The question is at which share of Ti replaced by Hf the lattice parameter c of Ba2SrTi3O9 (Cmmm) reaches 4.14 Å, to within 0.01 Å. Calculations with VASP at the r2SCAN level are used to answer it. Calculations are, however, available only at 0, 33.3, 66.7 and 100 %, so the answer must be drawn from these settings alone.

We begin at 33.3 %, which gives 4.04 Å. The value falls short of the target. Since one run alone does not reveal the direction of change, a further calculation is performed at 100 %, yielding 4.14 Å. This falls within the tolerance, and the search concludes after two runs.